## Matching a target density of states near the Fermi level within films that contain titanium

We search 11 films that contain titanium for a density of states near the Fermi level of 1.217 states/eV per atom, within 0.040 states/eV per atom, with one PBE calculation in Quantum ESPRESSO per candidate. Earlier calculations give the following values of mean nearest-neighbour distance for the candidates.

```
candidate        crystal structure                    film  mean nearest-neighbour distance (Å)
TiNb2Mo(010)                     –  9 Å, Ti at the surface                                2.760
TiMo(010)                     Cmmm                  14.0 Å                                2.677
TiC(110)                 rock salt                   9.2 Å                                2.084
Ti9In2Sn(0001)                   –  7 Å, In at the surface                                2.877
Hf3TiNb2N6(100)               C2/m                  13.4 Å                                2.176
Ti2CN(10-10)                 P-3m1                   5.2 Å                                2.054
Ti3Sn(0001)                      –  7 Å, Sn at the surface                                2.870
TiNbCN(11-20)                  R3m                   6.2 Å                                2.050
Zr3Ti2VC6(010)                C2/m                   9.6 Å                                2.083
Ti2N(001)                 I4_1/amd                   4.4 Å                                2.097
TiVC2(11-20)                  R-3m                   4.5 Å                                2.033
```

Since earlier results for films that contain titanium show that a larger mean nearest-neighbour distance mostly goes with a higher density of states near the Fermi level, the choice follows this trend.

1. The search begins with TiC(110), with a density of states near the Fermi level of 0.372 states/eV per atom.
2. Being too low, the result calls for a larger mean nearest-neighbour distance. TiMo(010), with 2.677 Å, gives 1.242 states/eV per atom.

This crystal matches the target of 1.217 states/eV per atom within tolerance and is the one sought, found after two runs.